The aim is a minimum direct gap of 2.003 eV, within 0.200 eV, among 14 crystals of two elements. Each candidate gets its own GLLB-SC calculation in GPAW. Relaxation of the structures was done separately, with PBEsol, ahead of these runs.

Known mean atomic mass for all candidates:

```
candidate             mean atomic mass (u)
SnO2 (P3_221)                        50.24
FeSe2 (Pnnm)                         71.26
Ag2S (Cmcm)                          82.60
Al2O3 (R-3)                          20.39
CsH (rock salt)                      66.96
Ga2O3 (R-3)                          37.49
Li2Te (antifluorite)                 47.16
SiSn (P6_3mc)                        73.40
TiO2 (P6_422)                        26.62
ScN (P6_3/mmc)                       29.48
HgTe (P3_121)                       164.09
Al2Te3 (R3)                          87.35
LiH (rock salt)                       3.97
MgTe (P6_422)                        75.95
```

Previous data on crystals of two elements link a higher mean atomic mass to a smaller minimum direct gap in most cases, and that steers which candidate comes next.

For SnO2, the first candidate, the calculated minimum direct gap is 4.118 eV.

Above target, so the next pick is Ag2S, whose mean atomic mass, 82.60 u, is higher. Result: 2.116 eV.

This is the crystal we were looking for, so the search stops here.